Which of 12 crystals of space group P2_1/m has a minimum direct gap of 2.197 eV, within 0.100 eV? To find out, I calculated the minimum direct gap of the candidates one at a time with HSE06@PBE in GPAW 26.7.0. Before these calculations, the structures were relaxed with r2SCAN+D3(BJ).

Below is the mean atomic mass of every candidate, which did not need to be calculated:

<table>
<tr><th>candidate</th><th>mean atomic mass (u)</th></tr>
<tr><td>BiSbTe3</td><td>143</td></tr>
<tr><td>SbPO4</td><td>36</td></tr>
<tr><td>MgSnO2</td><td>44</td></tr>
<tr><td>ZrS3</td><td>47</td></tr>
<tr><td>W2SeS3</td><td>90</td></tr>
<tr><td>HfS3</td><td>69</td></tr>
<tr><td>WMoSe3S</td><td>91</td></tr>
<tr><td>CdSnO2</td><td>66</td></tr>
<tr><td>Mo2SeS3</td><td>61</td></tr>
<tr><td>SbAsO4</td><td>43</td></tr>
<tr><td>ZnSnO2</td><td>54</td></tr>
<tr><td>HfSeS</td><td>97</td></tr>
</table>

Among crystals of space group P2_1/m, a higher mean atomic mass has mostly gone together with a smaller minimum direct gap in earlier results, and this guided the search.

The first candidate was W2SeS3, for which the minimum direct gap came out as 1.949 eV.

Since this falls short of the target, I turned to a crystal with a lower mean atomic mass, namely HfS3 (69 u), and obtained 2.065 eV.

A straight line through the last two results puts the target at a mean atomic mass of about 45 u. Of the candidates left, MgSnO2 comes nearest, at 44 u, and it gave 3.171 eV.

From a linear estimate through the last two results, a mean atomic mass of about 66 u would be needed. The nearest candidate left was CdSnO2, at 66 u, giving 1.582 eV.

On a straight line through the two latest results, the target corresponds to a mean atomic mass of about 57 u. Among the remaining crystals, ZnSnO2 is closest at 54 u. It gave 2.218 eV.

This is the crystal I was looking for, so the search ends here.